### Finding the pressure that gives InP (zinc blende) a chosen mean nearest-neighbour distance

Which pressure yields a mean nearest-neighbour distance of 2.507 Å (within 0.003 Å) for InP (zinc blende)? We answer with LDA calculations in Quantum ESPRESSO 7.5. Runs are possible at 0, 1.5, 3 and 6 GPa, and at no other setting.

The first run, at 0 GPa, gives 2.521 Å. We know that pressure usually brings the atoms closer together. With the current value too high, this points to 3 GPa, which yields 2.489 Å. The last two runs, joined by a straight line, reach the target near 1.3 GPa. The run at 1.5 GPa, the nearest setting, returns 2.505 Å. The result meets the target 2.507 Å within the tolerance, and we stop here after three runs.

Below, the runs appear in the order in which we perform them.

```
pressure (GPa)  mean nearest-neighbour distance (Å)
0                                             2.521
3                                             2.489
1.5                                           2.505
```